For ZnSiN2 (Pna2_1), we seek the biaxial strain in the (010) plane at which the density equals 4.81 g/cm³ within 0.01 g/cm³, using PBEsol calculations in SIESTA. For reference, the available settings are 0, +0.8, +1.6 and +2.4 %, and no others.

The search starts at +2.4 %, with a result of 4.74 g/cm³.
So far the result is too low, and stretching a crystal usually lowers its density. The search therefore continues with +1.6 %, and the value becomes 4.79 g/cm³.
The value moved toward the target but did not reach it. Going further, to +0.8 %, gives 4.84 g/cm³.
Neither +0.8 % nor +1.6 % gives a result within the tolerance, although the target of 4.81 g/cm³ lies between them and they are neighbours. The closer of the two is +1.6 %, at 4.79 g/cm³. Linear interpolation puts the target at about +1.28 %.

Each run mentioned above is listed here, from first to last.

| strain (%) | density (g/cm³) |
|---|---|
| 2.4 | 4.74 |
| 1.6 | 4.79 |
| 0.8 | 4.84 |